**Biaxial strain in the (111) plane needed to reach a target minimum direct gap in CaMgGe (half-Heusler)**

The task is to find the biaxial strain in the (111) plane at which CaMgGe (half-Heusler) has a minimum direct gap of 0.98 eV, to within 0.01 eV. The calculations use WC in FLEUR MaX-R8.1. The crystal structures were relaxed beforehand with PBEsol, a different method from the one used for the values here. The data set covers the settings -3, -2, -1 and 0 % and no others.

We begin at 0 %, where the calculation gives 1.14 eV. The search began at one boundary of the settings, where the value proved too high. Moving to the only side left, it tries -2 % and finds 1.04 eV.

Drawing a straight line through the last two points gives about -3.2 % for the target. The nearest setting we can use is -3 %. It gives 0.99 eV. Since this lies within the tolerance, the search is finished.

The table below lists every run described above, in the order in which it was carried out.

| strain (%) | minimum direct gap (eV) |
|---|---|
| 0 | 1.14 |
| -2 | 1.04 |
| -3 | 0.99 |